Calculations with PBEsol in GPAW determine at which strain along [010] under uniaxial stress the density of FeNiPdPt (Pmmm) reaches 13.114 g/cm³ within 0.008 g/cm³. Computations were restricted to -1, 0, +1 and +2 %.

We start at +1 %, which gives 13.132 g/cm³.

The result is too high. It is known that stretching a crystal usually lowers its density, which points to +2 %. The run at +2 % gives 13.094 g/cm³. The target of 13.114 g/cm³ falls between the results for +1 % and +2 %, two adjacent settings, and no available setting reaches it within tolerance. The closest run is +1 %, giving 13.132 g/cm³. Straight-line interpolation puts the target at roughly +1.5 %.